## Which of the films that contain lithium has the wanted ionisation energy

The task is to find which of 10 films that contain lithium has an ionisation energy of 7.1 eV, within 0.1 eV. We calculate the ionisation energy for one candidate at a time with LDA in VASP. Before running these calculations, we relaxed all structures with PBE.

Earlier calculations give the band gap for each of the candidates, as listed below.

```
candidate,crystal structure,film,band gap (eV)
LiInTe2(110),I-42d,9.2 Å,1.559
LiGeBO4(100),I-4,4.6 Å,3.716
LiLaTiO4(100),P4/nmm,9.4 Å,2.160
LiGaSe2(11-20),R3m,4.1 Å,2.447
Li2Nb2SO5(10-11),–,"9 Å, S at the surface",2.372
LiBC(11-20),P6_3/mmc,4.1 Å,0.213
LiGaAsI(11-20),R3m,12.4 Å,0.987
LiTaO3(11-20),R3c,10.4 Å,3.330
Li2Nb2SeO5(10-11),–,"9 Å, Se at the surface",2.022
LiNbO3(10-11),–,"9 Å, O at the surface",3.551
```

Within films that contain lithium, earlier results link the two properties. Crystals with a larger band gap mostly have a higher ionisation energy, and we pick the next candidate with this in mind.

The search begins with Li2Nb2SeO5(10-11). Its ionisation energy is 6.8 eV. Since the result is too low, the next candidate should have a larger band gap. We take Li2Nb2SO5(10-11) (2.372 eV) and get 7.2 eV. This crystal meets the target of 7.1 eV within the tolerance, so we stop after two runs.